This report tracks a search: we vary the share of Zn replaced by Be for ZnTe (zinc blende) until its density reaches 5.52 g/cm³ within 0.03 g/cm³, calculating with r2SCAN in the unnamed plane-wave code. At present the workflow accepts just the settings 0, 25, 50, 75 and 100 %.

We begin with a run at 100 %, which gives 5.01 g/cm³. Because the first run starts at the end of the available range and falls short of the target, the search continues only on the remaining side. Setting 75 % follows and yields 5.20 g/cm³.

The last two runs define a straight line that meets the target at roughly 33 %. We take 25 %, the nearest available setting, and obtain 5.50 g/cm³. This falls within the tolerance, which completes the search in three runs.